Search for the share of Ba replaced by Sr at which BaTiO3 (R3m) reaches a given band gap

At which share of Ba replaced by Sr does the band gap of BaTiO3 (R3m) reach 2.166 eV, within 0.020 eV? Calculations with LDA in ABINIT 10.8.3 answer this. Crystal structures come from a prior relaxation with PBE. The available settings are 0, 33.3, 66.7 and 100 %. Runs at other settings are not possible.

Run 1 at 33.3 %: 2.330 eV. The result lies above the target, and a single run gives no direction. The run at 100 % gives 2.040 eV.

The linear estimate from the last two runs is about 71 %. The next run uses the nearest available setting, 66.7 %, and gives 2.174 eV. This meets the target 2.166 eV within the tolerance. The search ends here, after three runs.